Among 8 crystals of space group P-42_1m, a band gap of 1.6 eV (tolerance 0.1 eV) is sought. Each candidate is calculated in turn with r2SCAN using the unnamed code. The table lists the formation energy of every candidate, taken from earlier calculations.

\begin{tabular}{lr}
\hline
candidate & formation energy (eV/atom) \\
\hline
Lu2Si3N4O3 & -2.2864 \\
WO3 & -2.3094 \\
TiRuO4 & -2.1859 \\
ScAgS2 & -1.4105 \\
IrRuO4 & -1.0786 \\
IrWO4 & -1.4944 \\
GeSnSe4 & -0.0630 \\
HfSnO4 & -2.7864 \\
\hline
\end{tabular}

The choice follows a trend seen in earlier results for crystals of space group P-42_1m: where the formation energy is higher, the band gap is mostly smaller.

The first candidate is HfSnO4, with a calculated band gap of 3.4 eV. This is too high, so the next candidate has a higher formation energy: IrWO4, with -1.4944 eV/atom. It gives 0.0 eV. Joining the last two results by a straight line, the target corresponds to a formation energy near -2.1024 eV/atom. Next is TiRuO4, at -2.1859 eV/atom, giving 0.0 eV. This is too low, so the next candidate has a lower formation energy: WO3, with -2.3094 eV/atom. It gives 1.6 eV. The target value 1.6 eV is met by this crystal, and the search stops.